**Screening crystals of the WC type for a chosen heat capacity at 300 K**

The aim is to find, among 13 crystals of the WC type, a crystal whose heat capacity at 300 K is 20.2 J/(K·mol of atoms) to within 0.2 J/(K·mol of atoms). Each candidate is calculated in turn with PBEsol using VASP 6.6.1.

The table below lists the volume per atom for each candidate, taken from earlier calculations.

```json
[
  {"candidate": "ZrSe", "volume per atom (Å³)": 19.456},
  {"candidate": "YTe", "volume per atom (Å³)": 28.335},
  {"candidate": "TaC", "volume per atom (Å³)": 11.342},
  {"candidate": "WC", "volume per atom (Å³)": 10.318},
  {"candidate": "WSi", "volume per atom (Å³)": 14.685},
  {"candidate": "AlAg", "volume per atom (Å³)": 16.173},
  {"candidate": "AlNi", "volume per atom (Å³)": 12.186},
  {"candidate": "NbC", "volume per atom (Å³)": 11.335},
  {"candidate": "LiPt", "volume per atom (Å³)": 13.449},
  {"candidate": "AlCu", "volume per atom (Å³)": 13.266},
  {"candidate": "HfSe", "volume per atom (Å³)": 18.745},
  {"candidate": "TiS", "volume per atom (Å³)": 14.318},
  {"candidate": "CuPt", "volume per atom (Å³)": 13.449}
]
```

Since earlier results for crystals of the WC type show that a larger volume per atom mostly comes with a higher heat capacity at 300 K, that relation is used to decide which candidate to try.

For the first candidate, AlNi, the calculated heat capacity at 300 K is 22.8 J/(K·mol of atoms).

The result is too high, so a crystal whose volume per atom is smaller comes next. That is NbC (11.335 Å³), which gives 20.2 J/(K·mol of atoms).

That matches the target of 20.2 J/(K·mol of atoms), and the search ends after two runs.